For NaHO (Cmcm), the pressure is varied until the density comes to 2.12 g/cm³, within 0.02 g/cm³. The calculations use PBE in VASP 6.6.1. Only the settings 0, 1.5, 3 and 6 GPa are available for runs.

Starting at 0 GPa gives 1.97 g/cm³. Pressure raises the density. With the value too low, 1.5 GPa is the next setting, and it yields 2.11 g/cm³. That meets the target of 2.12 g/cm³. Search complete.